Which pressure brings the lattice parameter a of MgZnSe2 (R3m) to a set value

The task is to find the pressure at which the lattice parameter a of MgZnSe2 (R3m) reaches 4.0001 Å, within 0.0060 Å. We answer it with r2SCAN calculations in VASP. Calculations are available only at 0, 1.5, 3, 4.5 and 6 GPa, so the answer has to be chosen from among these settings.

At 0 GPa, the first run gives a value of 4.0991 Å. We know that pressure usually shortens the lattice parameters. With the value so far too high, this tells us to continue with 1.5 GPa, and that run yields 4.0649 Å. A straight line through the last two runs reaches the target at about 4.3 GPa. The nearest available setting is 4.5 GPa, which gives 4.0025 Å. This meets the target of 4.0001 Å within the tolerance, which ends the search.